### Adjusting the biaxial strain in the (111) plane to set the strain normal to the plane of SiPbO3 (cubic perovskite)

Let us ask at what biaxial strain in the (111) plane the strain normal to the plane of SiPbO3 (cubic perovskite) equals 0.367 %, allowing a tolerance of 0.040 %. The answer comes from calculations with PET-OMat-S, made in UPET 0.3.1. For this question the available settings are -1.6, -0.8, +0.8 and +1.6 %, and the answer must be drawn from among them.

Starting at +0.8 %, we find -0.207 %.

It helps here to recall that a crystal that is stretched in a plane usually gets thinner across it. The value obtained so far is too low, so the next run uses -1.6 %, on the side this indicates, and yields 0.392 %.

The result meets the target of 0.367 % within the tolerance, which ends the search after two runs.

Between the runs, interpolation puts the point where the value is exactly 0.367 % at about -1.500 %.